Our question concerns V2CoNiSi8 (R3m): for which biaxial strain in the (0001) plane is its volume per atom equal to 13.743 Å³, within a tolerance of 0.040 Å³? We answer it by calculation, using UPET with PET-MAD-S 1.6. The available settings are limited to -1, 0, +1 and +2 %, and the answer must be sought among these.

A first calculation is made at +1 %. The result is 14.024 Å³. Our result is too high, and we use what is known to decide the next step. As stretching a crystal usually gives it more volume, the appropriate setting is 0 %. With it we obtain 13.815 Å³. The change went the right way but fell short. A further step, to -1 %, yields 13.609 Å³. The results for -1 % and 0 % bracket the target of 13.743 Å³, and there is no setting between them. Neither result lies within the tolerance. The best we can report is 0 %, which gives 13.815 Å³, together with a linear estimate of about -0.3 % for the setting that would meet the target.